ZnSe (zinc blende): adjusting the share of Zn replaced by Be to reach a given volume per atom

Our question concerns ZnSe (zinc blende): what share of Zn replaced by Be brings its volume per atom to 19.561 Å³, give or take 0.300 Å³? To find out, we run PBEsol calculations in the unnamed code. The calculations in this exercise can only be run at the following settings: 0, 25, 50, 75 and 100 %.

As a starting point we take 25 %, and the result is 20.880 Å³. Because the result is too high and a single run says nothing about the direction, we add a run at 0 %. The result is 22.348 Å³. Fitting a straight line through the last two runs, we expect the target at about 47 %, so the next run is at 50 %, the nearest possible setting. It gives 19.503 Å³. This meets the target of 19.561 Å³ within the tolerance, and the search is complete.